The target is a lattice parameter c of 4.55 Å for WS3 (P6/mmm), with a tolerance of 0.01 Å. The pressure is varied between runs, each calculated with PET-OMAD-S in UPET 0.3.1. At settings other than 0, 2, 4 and 6 GPa, no runs could be done.

Starting at 0 GPa, one obtains 4.64 Å. The current result is too high, and pressure usually shortens the lattice parameters. This fixes the side on which the next setting is chosen. At 2 GPa the calculation gives 4.61 Å. Drawing a straight line through the two most recent results gives an estimate of about 6.0 GPa. At the nearest available setting, 6 GPa, the value is 4.55 Å. Since this value satisfies the tolerance, the search terminates after three runs.